### Reaching a set volume per atom in Ga2BiAs (P-4m2) by adjusting the pressure

At which pressure does the volume per atom of Ga2BiAs (P-4m2) come to 21.99 Å³, within 0.03 Å³? Calculations with PBEsol in the unnamed code answer this. The data set covers 0, 0.5, 1, 1.5 and 2 GPa and no intermediate settings.

At 0.5 GPa, the starting run gives 21.83 Å³.

So far the result is too low, and pressure lowers the volume per atom. This points to 0 GPa as the next setting. It gives 22.00 Å³.

That result is close enough to 21.99 Å³, and the search stops after two runs.

By interpolation, the setting for exactly 21.99 Å³ is about 0.029 GPa.